I wanted to find the biaxial strain in the (001) plane at which AlP (zinc blende) had a maximum zone-centre phonon frequency without LO shift of 424.3 cm⁻¹, to within 0.9 cm⁻¹, and ran PBE calculations in GPAW 26.7.0 to find it. The calculations could only be run at -1.6, -0.8, 0, +0.8 and +1.6 %.

The starting point was -0.8 %, and the run there gave 433.4 cm⁻¹.
This was too high. With only one result I could not tell which way to move, so the second run was at +0.8 %, giving 424.0 cm⁻¹.
With that run inside the tolerance, the search was complete after two runs.
By interpolation between the runs, the value of exactly 424.3 cm⁻¹ corresponded to roughly +0.749 %.